Tuning the density of Al7Co2Cu3Ru2 (P4mm) by pressure

Calculations with PET-OMat-S, run in UPET, were set up to find the pressure at which the density of Al7Co2Cu3Ru2 (P4mm) reached 6.55 g/cm³, give or take 0.02 g/cm³. Only a fixed set of settings was available for the simulations: 0, 3, 6, 9 and 12 GPa.

The first run, at 6 GPa, gave 6.67 g/cm³. With the current value too high, the search drew on a basic fact: pressure raises the density. Following it, the next run was made at 0 GPa and gave 6.43 g/cm³. Drawing a straight line through the two latest results suggested about 3.0 GPa. The nearest setting, 3 GPa, gave 6.55 g/cm³. The value was within the tolerance of the target, which ended the search after three runs.